In this example we had 14 crystals that contain calcium and wanted to find one with a bulk modulus of 141 GPa, within 5 GPa. We calculated the bulk modulus with PBEsol in the unnamed plane-wave code, one candidate at a time.

Before starting, we collected the mean nearest-neighbour distance of every candidate from earlier calculations, as shown in the following table.

| candidate | structure | mean nearest-neighbour distance (Å) |
|---|---|---|
| CaGaInTe4 | I-4 | 2.7323 |
| CaMg2Bi2 | P-3m1 | 2.9885 |
| Ca3Ag3SbAs2 | P-62m | 2.8414 |
| CaZnO2 | R-3m | 2.2385 |
| Ca2Ni2O5 | P4/mmm | 1.9927 |
| Ca6Ge2SO | C2/m | 2.5229 |
| SrCaNb2O6 | P4/mmm | 2.1593 |
| BaCa3Sb2O | I4mm | 2.7477 |
| CaSn3S4 | Pm-3m | 2.8612 |
| CaBr2 | Pnnm | 2.8671 |
| SrCa2O3 | Immm | 2.3158 |
| Ca3NbO4 | Pm-3m | 2.3131 |
| CaLa | CsCl type | 3.6530 |
| CaPbO3 | R-3 | 2.1848 |

We used a trend seen in earlier results for crystals that contain calcium: those with a larger mean nearest-neighbour distance mostly had a lower bulk modulus. This guided which candidate we picked. The search started with Ca6Ge2SO. The calculation gave 50 GPa. Too low. We moved to a crystal with a smaller mean nearest-neighbour distance and chose Ca2Ni2O5, at 1.9927 Å. Its result was 153 GPa. Using a linear estimate from the last two results, we expected the target at a mean nearest-neighbour distance of about 2.0545 Å. Among the remaining candidates, SrCaNb2O6 was nearest, at 2.1593 Å. It gave 191 GPa. With SrCaNb2O6 the value went the wrong way, even though the rule of thumb said otherwise. The mean nearest-neighbour distance was clearly not the only factor. We kept searching. Since the value was too high, the next candidate needed a larger mean nearest-neighbour distance. We took SrCa2O3 (2.3158 Å), which gave 88 GPa. A straight line through the last two results gave about 2.2353 Å for the mean nearest-neighbour distance we needed. The closest candidate still available was CaZnO2, at 2.2385 Å, and it gave 144 GPa. This was the crystal we had been looking for, so the search stopped here.